Goal: find which of 10 carbon interstitials has a defect formation energy of 4.610 eV, within 0.100 eV. The defect formation energy is calculated for one candidate at a time with PBE in the unnamed plane-wave code.

Earlier calculations give the maximum shift of a host atom of every candidate:

<table>
<tr><th>candidate</th><th>crystal structure</th><th>defect</th><th>max. shift of a host atom (Å)</th></tr>
<tr><td>TaNbC</td><td>P2/m</td><td>C interstitial, cell of 25 atoms</td><td>0.1</td></tr>
<tr><td>Ti3WC4</td><td>R-3m</td><td>C interstitial, cell of 33 atoms</td><td>0.5</td></tr>
<tr><td>TaMoN2</td><td>P-3m1</td><td>C interstitial, cell of 33 atoms</td><td>0.6</td></tr>
<tr><td>ZrHf3N4</td><td>Imm2</td><td>C interstitial, cell of 41 atoms</td><td>1.5</td></tr>
<tr><td>Nb3CN2</td><td>Amm2</td><td>C interstitial, cell of 31 atoms</td><td>0.2</td></tr>
<tr><td>AlNi</td><td>R-3m</td><td>C interstitial, cell of 33 atoms</td><td>0.1</td></tr>
<tr><td>C</td><td>diamond</td><td>C interstitial, cell of 33 atoms</td><td>0.6</td></tr>
<tr><td>Co3NiSi8</td><td>I4/mmm</td><td>C interstitial, cell of 25 atoms</td><td>1.2</td></tr>
<tr><td>TiNbGe4</td><td>Amm2</td><td>C interstitial, cell of 31 atoms</td><td>0.2</td></tr>
<tr><td>La2C3</td><td>I-43d</td><td>C interstitial, cell of 41 atoms</td><td>0.4</td></tr>
</table>

In carbon interstitials, maximum shift of a host atom is a useful guide, since earlier results mostly pair a larger maximum shift of a host atom with a higher defect formation energy.

The C interstitial in C is calculated first and gives 11.336 eV.

That is too high, so the next candidate should have a smaller maximum shift of a host atom: the C interstitial in AlNi, with 0.1 Å, which gives 1.599 eV.

Since the value is too low, the C interstitial in Ti3WC4 is tried next for its larger maximum shift of a host atom of 0.5 Å. It gives 4.601 eV.

This is the crystal sought, and the search ends.